## Search among scandium vacancies for a target defect formation energy

The task is to find which of 8 scandium vacancies has a defect formation energy of 3.9 eV, within 0.3 eV. The defect formation energy is calculated for one candidate at a time, with r2SCAN+rVV10 in the unnamed code. Previous calculations provide the outward shift of the neighbours of all candidates. The table below lists them.

| candidate | crystal structure | defect | mean outward shift of neighbours (Å) |
|---|---|---|---|
| ScAlN2 | P4/mmm | Sc vacancy, cell of 63 atoms | 0.04 |
| ScInO3 | R32 | Sc vacancy, cell of 39 atoms | 0.20 |
| Sc3Ga2InN6 | Cm | Sc vacancy (site 2 of 3), cell of 23 atoms | 0.12 |
| LiSc2Co | Heusler | Sc vacancy, cell of 31 atoms | −0.43 |
| YScInN3 | I4mm | Sc vacancy, cell of 29 atoms | 0.23 |
| Sc7P3 | P6_3mc | Sc vacancy (site 1 of 3), cell of 39 atoms | 0.02 |
| Sc8N5 | R-3m | Sc vacancy (site 1 of 4), cell of 51 atoms | 0.13 |
| ThSc3As4 | Pm-3m | Sc vacancy, cell of 31 atoms | 0.10 |

Among scandium vacancies, a larger outward shift of the neighbours mostly goes with a higher defect formation energy. The search uses this to pick candidates.

The first run is for the Sc vacancy in Sc7P3. It gives 2.8 eV.

Too low a value calls for a larger outward shift of the neighbours. The next candidate is the Sc vacancy in ThSc3As4, at 0.10 Å. The result is 4.2 eV.

The target of 3.9 eV is reached within the tolerance. This crystal is the answer, found after two runs.